The aim is to find the strain along [001] under uniaxial stress that brings the mean nearest-neighbour distance of Ga2B3P5 (Imm2) to 2.0451 Å with a tolerance of 0.0009 Å. Calculations are carried out at the PBEsol level in ABINIT 10.8.3. The settings considered here are limited to -2.4, -1.2, 0, +1.2 and +2.4 %.

Starting at 0 %, we obtain 2.0522 Å. The present value is too high. Because stretching a crystal usually moves its atoms apart, the appropriate next setting is -2.4 %, and this yields 2.0431 Å.

With the target bracketed by -2.4 % and 0 %, the next calculation is performed at -1.2 %, giving 2.0475 Å. The target of 2.0451 Å is bracketed by the neighbouring settings -2.4 % and -1.2 %, but both results lie outside the tolerance. The best available setting is -2.4 %, which gives 2.0431 Å, and a straight-line interpolation puts the target at approximately -1.9 %.